### What strain along [0001] under uniaxial stress brings LiMn4O8 (R-3m) to the wanted density

Problem: find the strain along [0001] under uniaxial stress for which the density of LiMn4O8 (R-3m) is 4.20 g/cm³, within 0.01 g/cm³. Method: calculations with PBEsol, carried out in Quantum ESPRESSO. Only the settings -1, 0, +1 and +2 % are available for the runs, so the answer has to be one of these.

The search begins with a run at 0 %, which gives 4.28 g/cm³. It is known that stretching a crystal usually lowers its density. Since the value so far is too high, this points the search toward +1 %, and that setting gives 4.23 g/cm³. A linear estimate based on the last two runs gives about +1.6 %. Running at the nearest setting, +2 %, yields 4.19 g/cm³. No more runs are needed, since this result is within the tolerance of the target.

For reference, all runs from this solution are collected here in the order they were carried out.

```
strain (%)  density (g/cm³)
0                      4.28
1                      4.23
2                      4.19
```